Goal: find the biaxial strain in the (0001) plane at which GeC (P6_3mc) has an in-plane stress of 4.72 GPa (±1.00 GPa). All runs used PBEsol in Quantum ESPRESSO 7.5. Runs are only available at -2, -1, +1 and +2 %.

I started at −2 % and got −10.76 GPa. So far the result is too low. Because more stretching needs more tensile stress, the setting moves to +1 %, which gives 4.63 GPa. That is close enough, so the search stops after two runs.